Target: a surface energy of 0.234 J/m², within 0.020 J/m², among 12 films that contain antimony. Candidates are calculated sequentially with PET-OMat-S in UPET 0.3.1. Earlier calculations give the following values of mean nearest-neighbour distance for the candidates.

```
candidate         crystal structure    film  mean nearest-neighbour distance (Å)
KSb2(010)                      C2/m   8.4 Å                               3.0998
MnSb4(110)                     C2/m   3.9 Å                               2.7127
PdSbTe(001)                   P2_13  10.0 Å                               2.6797
In2Sb2Te5Se(010)                 Cm   6.4 Å                               2.7517
Ga2SbP(11-20)                  R-3m   7.4 Å                               2.5730
CoSbS(001)                    P2_13   5.8 Å                               2.2875
GaSb(110)               zinc blende   4.3 Å                               2.6408
IrSbTe(100)                  Pca2_1   6.4 Å                               2.6086
AlGaIn2Sb4(010)                  Cm   9.1 Å                               2.7347
InNi2Sb(010)                 Pmn2_1   6.1 Å                               2.5160
In2SbN(11-20)                   R3m   5.8 Å                               2.3378
Al3Sb2As(010)                  Imm2  19.1 Å                               2.5554
```

For films that contain antimony, earlier calculations indicate that a lower surface energy mostly accompanies a larger mean nearest-neighbour distance. The candidates are ranked accordingly.

We begin with IrSbTe(100), which gives 0.880 J/m². The result lies above the target. We therefore move to a larger mean nearest-neighbour distance and try In2Sb2Te5Se(010) (2.7517 Å), which gives 0.241 J/m². The search stops at In2Sb2Te5Se(010), which gives 0.241 J/m² and so meets the target of 0.234 J/m² after two runs.